# Searching among crystals that contain platinum for a chosen Young's modulus

The target is a Young's modulus of 109 GPa, with a tolerance of 3 GPa, and the candidates are 12 crystals that contain platinum. Their Young's modulus is calculated one by one with SevenNet-0 in SevenNet 0.13.0. Earlier calculations provide the volume per atom of each candidate, and the table below summarises them.

\begin{tabular}{lrr}
\hline
candidate & structure & volume per atom (Å³) \\
\hline
MnFe2Ni2Pt3 & Pmm2 & 13.3 \\
YZrPt2 & Amm2 & 20.9 \\
Ti4CrFe2Pt & R3m & 13.8 \\
Fe2Ni2AuPt3 & Pmm2 & 13.8 \\
LiCuPt & Imma & 15.4 \\
Al2CuPtRu2 & P4mm & 13.6 \\
CoPtIr2Si4 & Pm & 13.9 \\
NiPtIr2Ge4 & Pm & 15.7 \\
SrCuPt & Imma & 19.5 \\
Cr5Ni4Pt & P4/mmm & 11.8 \\
PtPb2 & P31m & 27.3 \\
Ni4Pt3IrSi8 & Pm & 13.8 \\
\hline
\end{tabular}

Earlier results suggest a useful rule for crystals that contain platinum: where the volume per atom is larger, the Young's modulus is mostly lower. The search followed this rule in choosing candidates.

The search begins with Ni4Pt3IrSi8, for which the calculation gives 96 GPa. With the result too low, Cr5Ni4Pt is chosen next for its smaller volume per atom of 11.8 Å³. It gives 194 GPa. By a linear estimate from the last two runs, the target lies at a volume per atom of about 13.5 Å³. The calculation for the nearest remaining candidate, Al2CuPtRu2 with 13.6 Å³, gives 108 GPa. This crystal therefore meets the target of 109 GPa, and no further candidates need to be examined.